For ZnBeTe2 (P-4m2), the biaxial strain in the (001) plane is sought at which the in-plane stress comes to -0.64 GPa (within 0.10 GPa). The runs use PET-OMat-S+D3(BJ) in UPET. Runs are possible only at the following settings: -1.5, -0.75, +0.75 and +1.5 %.

First run: -1.5 %, giving -1.22 GPa. So far the value is too low, and more stretching needs more tensile stress. Hence the next run uses +0.75 %. Result: 0.58 GPa. By a straight line through the last two points, the target lies at about -0.78 %. -0.75 % is nearest and gives -0.58 GPa. The run at -0.75 % gives -0.58 GPa and meets the target. In all, three runs were needed.